Task: among 12 crystals of four elements, find one with a maximum zone-centre phonon frequency without LO shift of 399.27 cm⁻¹, within 20.00 cm⁻¹. Each candidate is calculated in turn with PBE in VASP.

The table below gives the known mean atomic mass of each candidate.

```
candidate    structure  mean atomic mass (u)
In2BAs2P         I-4m2                  70.2
TiAlCoNi          P4mm                  48.1
ZrHfTi2O8         Cmm2                  41.1
YSc2InN4         I-4m2                  43.7
Al3Ga2As2P3       Imm2                  46.3
ScV2BrN2         P-6m2                  42.5
MgAlGaO4           R3m                  26.4
Ba2HfPbO6        Fm-3m                  75.6
TiGe2SnO6         Amm2                  40.8
Sr6BiPN2         Fm-3m                  79.4
YSc2AlN4        P4/mmm                  32.7
NaLaTi2O6       P4/mmm                  35.4
```

The rule for crystals of four elements is simple. A higher mean atomic mass mostly comes with a lower maximum zone-centre phonon frequency without LO shift. So mean atomic mass guides the search.

1. We begin with ZrHfTi2O8 and get 768.90 cm⁻¹.
2. Above the target. The next candidate, Sr6BiPN2, has a higher mean atomic mass of 79.4 u. It gives 389.16 cm⁻¹.

This is the crystal we were looking for.